The target is a density of 3.77 g/cm³ ± 0.02 g/cm³ for TiSe2O6 (P2_1/c). The biaxial strain in the (100) plane is varied and each setting is evaluated with PBE in the unnamed plane-wave code. Calculations are available only at the following settings: -3, -1.5, 0, +1.5 and +3 %.

The search starts at 0 %, giving 3.68 g/cm³.

It is known that stretching a crystal usually lowers its density. As the value so far is too low, the search moves to -1.5 %, which gives 3.76 g/cm³.

The target is met at -1.5 % with 3.76 g/cm³, after two runs in total.